The aim here is to find the pressure at which CoNiMo2P2 (P-62m) has a change in volume per atom of −0.6 % to within 0.1 %. We address this with PBE in VASP. Runs are available at 1.5, 3, 4.5 and 6 GPa and at no other settings.

A first run at 6 GPa returns −2.3 %. Because the first run was already at a limit of the range and came out too low, the remaining choices all fall on one side. 4.5 GPa was next in line and produced −1.7 %. The linear estimate based on the last two runs is about 1.7 GPa. Running at 1.5 GPa, the nearest setting on offer, gives −0.6 %. The result falls within the tolerance, so this setting is the one we keep.